Goal: a band gap of 2.63 eV for Sc3Al3Ga5BN12 (P31m), within 0.01 eV, set by biaxial strain in the (10-10) plane. All runs are SCAN calculations in VASP 6.6.1. Structural relaxation was done separately, with r2SCAN, before these runs. The available settings are limited to -3, -2, -1 and 0 %. No other values can be run.

The search begins at 0 %, with a result of 2.65 eV. The first run already used a setting at the end of the range, and its value came out too high. That leaves only the settings on one side of it, so the next run uses -2 %. It gives 2.59 eV. A linear estimate from the last two runs puts the target at about -0.7 %. The run at -1 %, the closest setting, gives 2.63 eV. This is close enough to 2.63 eV. The search is complete.